A wanted in-plane stress for HfTiSi2Ge2 (F222), reached by changing the biaxial strain in the (010) plane

This search looks for the biaxial strain in the (010) plane that gives HfTiSi2Ge2 (F222) an in-plane stress of 5.724 GPa, within 0.600 GPa. All runs use PBEsol in CP2K. The choice is limited to -1.6, -0.8, +0.8 and +1.6 %. Runs at other settings are not possible.

Starting point: -0.8 %. Result: -3.189 GPa.

More stretching needs more tensile stress. The value so far is too low. So +0.8 % is tried next. It gives 2.947 GPa.

The last two points on a straight line give about +1.52 % for the target. The run goes to +1.6 %, the nearest option, and gives 5.638 GPa.

This is within the tolerance. The search ends here.